## Films with (11-20) faces: screening for a target electron affinity

We search 10 films with (11-20) faces for one with an electron affinity of 4.76 eV, within 0.08 eV, and calculate the electron affinity with PBE in CP2K 2026.2 for one candidate at a time. We relax the crystal structures with PBEsol before these calculations. Earlier calculations provide the band gap of each candidate, listed below.

```
candidate            crystal structure                     film  band gap (eV)
ZnCdAsI(11-20)                     R3m                    4.4 Å           2.45
ScInSe3(11-20)                P6_3/mmc                    6.5 Å           0.77
AlInSbN(11-20)                    P3m1                    3.9 Å           1.54
NaYSO(11-20)                      P3m1                    6.4 Å           2.58
Mg5Zn5Te4Se6(11-20)                  –  10 Å, Te at the surface           2.28
In2AsP(11-20)                      R3m                    6.3 Å           0.50
AlN(11-20)                    P6_3/mmc                    9.9 Å           2.15
Al2BAs3(11-20)                    P3m1                    7.6 Å           0.85
Ga2SbAs(11-20)                     R3m                    8.3 Å           0.77
ZnCdNF(11-20)                     P3m1                    6.8 Å           0.17
```

For films with (11-20) faces, earlier results show that the electron affinity mostly falls as the band gap rises, with a larger band gap giving a smaller electron affinity. This steers the search.

For ScInSe3(11-20), the first candidate, we get 4.43 eV. To bring the value up, we take In2AsP(11-20), a crystal with a smaller band gap of 0.50 eV. The result is 4.59 eV. By linear estimate from the last two results, the target lies near a band gap of 0.21 eV. The closest remaining candidate, ZnCdNF(11-20) at 0.17 eV, gives 4.72 eV. This is the crystal in question, and the search ends after three runs.